Identifying a crystal with a required maximum zone-centre phonon frequency without LO shift among crystals of four elements

The aim of this search is to identify, among 13 crystals of four elements, one whose maximum zone-centre phonon frequency without LO shift equals 280 cm⁻¹ to within 10 cm⁻¹. Each candidate was calculated individually with GPAW 26.7.0 at the PBE+D3(BJ) level. The table below gives the volume per atom of each candidate, taken from earlier calculations.

\begin{tabular}{lr}
\hline
candidate & volume per atom (Å³) \\
\hline
Al4TeSeS2 (P3m1) & 24.242 \\
Na4SrSe2F2 (P4/mmm) & 26.742 \\
In4Te2SeS (P3m1) & 31.025 \\
Ga4Te2SeS (P3m1) & 26.475 \\
HfSnSe3S (P3m1) & 24.119 \\
InSbTeSe2 (R3m) & 27.308 \\
ZrTiSe2S2 (P3m1) & 21.124 \\
PtSnSeS3 (P3m1) & 21.124 \\
GaInAsP (P3m1) & 24.308 \\
BiSbTe2Se (R3m) & 30.461 \\
Na4SrS2F2 (P4/mmm) & 25.217 \\
K2CaH2Cl2 (P4/mmm) & 25.375 \\
Ga3InTeSe3 (P3m1) & 26.950 \\
\hline
\end{tabular}

Previous results for crystals of four elements show a general tendency for the maximum zone-centre phonon frequency without LO shift to be lower when the volume per atom is larger, and candidates were chosen with this in mind.

1. We began with Al4TeSeS2, obtaining a maximum zone-centre phonon frequency without LO shift of 468 cm⁻¹.
2. Being above the target, this result points to a larger volume per atom. Ga4Te2SeS, with 26.475 Å³, was therefore calculated next and gives 299 cm⁻¹.
3. Joining the last two points by a straight line suggests a volume per atom of roughly 26.726 Å³. We therefore calculated Na4SrSe2F2 (26.742 Å³), the closest of those left, obtaining 279 cm⁻¹.

This crystal is therefore the one sought, and the search ends here.